**Candidates from films with (11-20) faces for a required surface energy**

Candidates: 9 films with (11-20) faces. Wanted: a surface energy of 1.72 J/m², allowing 0.05 J/m². Each is calculated in turn with PBE in GPAW.

Earlier calculations already give the mean nearest-neighbour distance of every candidate. Listed below.

| candidate | crystal structure | film | mean nearest-neighbour distance (Å) |
|---|---|---|---|
| CoSi2(11-20) | CdI2 type | 4.2 Å | 2.2757 |
| Sc2Al(11-20) | P6_3/mmc | 4.9 Å | 2.9174 |
| MgB2(11-20) | P6/mmm | 6.2 Å | 1.8976 |
| InCuO2(11-20) | R3m | 7.0 Å | 1.9815 |
| CaZn2As2(11-20) | P-3m1 | 8.4 Å | 2.5911 |
| Ti2NCl(11-20) | P-6m2 | 4.5 Å | 2.1289 |
| CaCd2P2(11-20) | P-3m1 | 8.6 Å | 2.6705 |
| PbClF(11-20) | P6_3/mmc | 4.3 Å | 2.4685 |
| HfSiC2(11-20) | R3m | 5.0 Å | 1.9365 |

Past results for films with (11-20) faces: where the mean nearest-neighbour distance is larger, the surface energy is mostly lower. Choosing candidates on that basis.

Started with InCuO2(11-20). Its surface energy comes out at 0.63 J/m². The value is too low, so the next pick has a smaller mean nearest-neighbour distance. MgB2(11-20), with 1.8976 Å, gives 2.33 J/m². Linear estimate from the last two results: target near a mean nearest-neighbour distance of 1.9277 Å. Closest remaining candidate is HfSiC2(11-20) (1.9365 Å). Result: 1.74 J/m². This crystal meets the target of 1.72 J/m². Search ended after three runs.